Search among 9 crystals of space group Pm for a band gap of 0.78 eV, within 0.10 eV. Each candidate is calculated separately with LDA, using CP2K. The structures used here are those relaxed with r2SCAN. The table below gives the known mean atomic mass of each candidate.

```
candidate      mean atomic mass (u)
ScAl3N4                          23
ScGa3N4                          39
Bi4IBr3O4                       106
Sc3Al3GaBN8                      26
Mg5ZnTeSe3S2                     51
Si3Ge3N8                         30
Co6Ni2Si3Ge                      52
Cu3Ag9Sn4                       102
Al2GaIn5Sb2N6                    64
```

In earlier results for crystals of space group Pm, the mean atomic mass and the band gap mostly move in opposite directions: a higher mean atomic mass, a smaller band gap. This trend guides the search among the candidates.

The first candidate is Co6Ni2Si3Ge. Its band gap comes out at 0.00 eV. Too low, so a lower mean atomic mass is chosen: ScGa3N4, at 39 u. Result: 2.17 eV. A straight line through the last two results puts the target at a mean atomic mass of about 47 u. Of the remaining candidates, Mg5ZnTeSe3S2 comes nearest (51 u). It gives 1.27 eV. The search ends without a match. From the results so far and the rule that guided the search, the wanted crystal should have a mean atomic mass between 51 u and 52 u, but none of the untried candidates falls in that interval. The closest result was that of Mg5ZnTeSe3S2, at 1.27 eV.